# Search among crystals that contain gallium for a set maximum zone-centre phonon frequency without LO shift

Goal: among 15 crystals that contain gallium, find one with a maximum zone-centre phonon frequency without LO shift of 563.1 cm⁻¹ (tolerance 20.0 cm⁻¹). Each candidate is calculated separately in UPET 0.3.1 at the PET-OMat-S level. The mean atomic mass, already known, is listed for each candidate:

| candidate | structure | mean atomic mass (u) |
|---|---|---|
| Al3Ga2SbAs4 | I-4m2 | 64 |
| Al2Ga2InAs5 | R3m | 68 |
| LiGaO2 | R-3m | 27 |
| Ga3InC3 | P-6m2 | 51 |
| V3Ga2Ni3N2 | P-4m2 | 50 |
| AlGa2SbAs2 | Cm | 73 |
| Ga2FeSe4 | I-42m | 73 |
| Ga3In4BN8 | Pm | 49 |
| CrGa2O4 | spinel | 36 |
| LaLuCrGa6 | F-43m | 87 |
| LaGa5Fe | P4/mmm | 78 |
| Ga5InAs6 | P3m1 | 76 |
| GaPb6Bi | R-3m | 190 |
| LiGaS2 | I-42d | 35 |
| GaMo2C | R3m | 68 |

For crystals that contain gallium, earlier results link a higher mean atomic mass with a lower maximum zone-centre phonon frequency without LO shift in most cases. Candidates are picked with this in mind.

Run 1 is Ga2FeSe4. Result: 247.3 cm⁻¹. The result is below target. Next comes LiGaO2, whose mean atomic mass is lower at 27 u, and it gives 559.1 cm⁻¹. Match found. The search ends with this crystal.